Candidates: 11 crystals of space group R3 that contain oxygen. Target volume per atom 12.264 Å³ ± 0.200 Å³. One calculation per candidate, PBE, Quantum ESPRESSO. Listed below: candidates and mean atomic mass (known beforehand).

| candidate | mean atomic mass (u) |
|---|---|
| MgHf2CdO6 | 59.0 |
| Ti2MnCdO6 | 35.9 |
| YAl2GaO6 | 30.9 |
| V3CrO6 | 30.1 |
| Li2HfWO6 | 47.2 |
| TiCd2GeO6 | 44.1 |
| KNaNb2O6 | 34.4 |
| Li2NbPO6 | 23.4 |
| GaIn3O6 | 51.0 |
| Sc2FeRuO6 | 34.3 |
| Ti2AgSbO6 | 42.1 |

Earlier results for crystals of space group R3 that contain oxygen show that a higher mean atomic mass mostly goes with a larger volume per atom. This guides the choice of candidates here.

The first candidate, YAl2GaO6, gives 10.284 Å³. Below target, so higher mean atomic mass next: TiCd2GeO6, mean atomic mass 44.1 u, gives 12.056 Å³. From the last two results, linearly, target at mean atomic mass ≈ 45.6 u. Li2HfWO6 comes closest with 47.2 u and gives 10.940 Å³. Against the heuristic: Li2HfWO6 is further from the target. Mean atomic mass is not all that counts. Continuing. To bring the result up, MgHf2CdO6 is calculated next, with a higher mean atomic mass of 59.0 u. It gives 12.595 Å³. Above target. The next candidate, GaIn3O6, has a lower mean atomic mass of 51.0 u and returns 12.313 Å³. Accepted as the crystal looked for. Total: five runs.